Task: find the share of Se replaced by S at which SnPbSe3 (single layer) has a lattice parameter a of 3.7708 Å (tolerance 0.0070 Å). Method: LDA, in CP2K. Only the settings 0, 16.7, 66.7, 83.3 and 100 % are available for calculation.

First run, at 100 %: 3.7479 Å. The starting setting was at one end of the range, and it fell short. Hence only settings on the opposite side are left, and 66.7 % is tried next, giving 3.8050 Å. The linear estimate is about 87 %, and the nearest setting available is 83.3 %. It gives 3.7662 Å. This is close enough to the target, and the search ends here after three runs.